Using GPAW with r2SCAN, we search for the biaxial strain in the (001) plane that gives ZnSiN2 (Pna2_1) a volume per atom of 10.44 Å³, accepting any result within 0.01 Å³ of this value. Within the present set of calculations, the setting can take only the values -0.5, 0, +0.5 and +1 %, and values in between are not accessible.

Starting at 0 %, we obtain 10.29 Å³.

As the current result is too low and stretching a crystal usually gives it more volume, the search continues on the side this indicates, with +0.5 %. That run gives 10.37 Å³.

Drawing a straight line through the two most recent results, we estimate that the target is reached near +0.94 %. We therefore run at +1 %, the closest available setting, and obtain 10.44 Å³.

With this value inside the tolerance, the search is complete after three runs.

The runs described above are listed in the table below in the order in which they were carried out.

| strain (%) | volume per atom (Å³) |
|---|---|
| 0 | 10.29 |
| 0.5 | 10.37 |
| 1 | 10.44 |